Target: a transverse strain of -0.35 % ± 0.06 % for TiRu2WO8 (P2/m). Runs with PET-MAD-S 1.6 in UPET vary the strain along [001] under uniaxial stress until the target is met. Runs are possible only at -1.5, -0.75, +0.75 and +1.5 %.

At +1.5 %, the first result is -0.65 %. With the value too low, the search turns to -0.75 %, because a crystal that is stretched in one direction usually shrinks across it. The run gives 0.24 %.

A straight line through the last two results puts the target at roughly +0.74 %. At +0.75 %, the nearest setting available, the value is -0.35 %. The value falls within the tolerance. No further run is needed.

Here are the runs, listed in the order in which they were carried out.

| strain (%) | transverse strain (%) |
|---|---|
| 1.5 | -0.65 |
| -0.75 | 0.24 |
| 0.75 | -0.35 |